**Screening films that contain strontium by ionisation energy**

This search runs through 8 films that contain strontium, one calculation at a time, until one has an ionisation energy of 2.37 eV, within 0.10 eV. All calculations use PBEsol in CP2K. Before these calculations, each structure was relaxed with another method, r2SCAN. The table below gives the band gap for each candidate, taken from earlier calculations.

| candidate | crystal structure | film | band gap (eV) |
|---|---|---|---|
| Sr2ZrTiO6(100) | I4/m | 5.6 Å | 3.572 |
| Sr2MgWO6(100) | I4/m | 8.2 Å | 1.879 |
| BaSrCa2Sb2O(100) | I4mm | 9.6 Å | 0.501 |
| RbSrCO3F(11-20) | P-6m2 | 10.5 Å | 3.637 |
| SrZrO3(001) | Pnma | 11.5 Å | 3.764 |
| Sr3CrN3(0001) | P6_3/m | 10.4 Å | 0.294 |
| Sr3P4(010) | Fdd2 | 12.9 Å | 0.909 |
| SrF2(111) | fluorite | 6.6 Å | 6.492 |

For films that contain strontium, earlier results suggest a useful rule: where the band gap is larger, the ionisation energy is mostly higher too. This helps decide which candidate to try. The calculation for Sr2ZrTiO6(100), the first candidate, gives 5.50 eV. To bring the value down toward the target, we take BaSrCa2Sb2O(100), with a smaller band gap of 0.501 eV. Its result is 2.53 eV. Following a straight line through the latest pair of results gives a band gap of about 0.336 eV. At 0.294 eV, Sr3CrN3(0001) is the closest candidate left, and it gives 2.36 eV. The target of 2.37 eV has now been reached closely enough, and this crystal ends the search after three runs.